Which biaxial strain in the (0001) plane brings the volume per atom of TiAl (WC type) to 17.142 Å³? We accept results within 0.030 Å³. Each run is done with VASP at the PBE level. The list of possible settings is fixed: 0, +1, +2 and +3 %. Runs at other settings are not possible.

Starting point: 0 %. This gives 16.676 Å³. So far the result is too low. From physics, stretching a crystal usually gives it more volume. The next setting is chosen on the side this points to. +2 % gives 17.129 Å³. This value is close enough to the target of 17.142 Å³. The search took two runs.